For ReWSe4 (P-6m2), the pressure is varied until the calculated mean nearest-neighbour distance equals 2.5276 Å within 0.0004 Å. All runs use PBE+D3(BJ) in VASP. Only the following settings can be evaluated: 0, 1, 2 and 3 GPa.

The search begins at 2 GPa, which gives 2.5247 Å. At this stage the result is too low. It is known that pressure usually brings the atoms closer together. The search therefore moves to 1 GPa, where the value is 2.5278 Å.

This meets the tolerance, and the search is complete after two runs. If interpolated between the runs, exactly 2.5276 Å would correspond to approximately 1.06 GPa.